Sr3ZrHfTiO9 (Amm2): which pressure gives a lattice parameter c of 17.16 Å, to within 0.02 Å? Calculations with PET-OMat-S in UPET 0.3.1 should answer this. We are restricted to 0, 3, 6 and 12 GPa. Any other setting cannot be run.

Began at 12 GPa and got 17.00 Å. 6 GPa next, because the value is too low and pressure usually shortens the lattice parameters. Result: 17.17 Å.

Inside the tolerance, so search finished. Total: two runs. By interpolation between the runs, the setting for exactly 17.16 Å is about 6.35 GPa.